The aim is to find the pressure that brings the density of Ba2LaCu3O7 (Pmmm) to 7.3 g/cm³ within 0.1 g/cm³. We calculate this with PET-OMAD-S in UPET 0.3.1. We compute this quantity only at 0, 2.5, 5, 7.5 and 10 GPa.

A first calculation at 0 GPa gives 6.7 g/cm³. So far the value is too low. The known trend that pressure raises the density points toward 2.5 GPa, and the run there produces 6.9 g/cm³. From a linear estimate, the target lies at about 7.5 GPa. The nearest setting we can use is 7.5 GPa, and it yields 7.1 g/cm³. Drawing a straight line through the two latest results places the target at about 12.5 GPa. At the nearest setting, 10 GPa, we find 7.3 g/cm³. This result lies within the tolerance, and the search ends.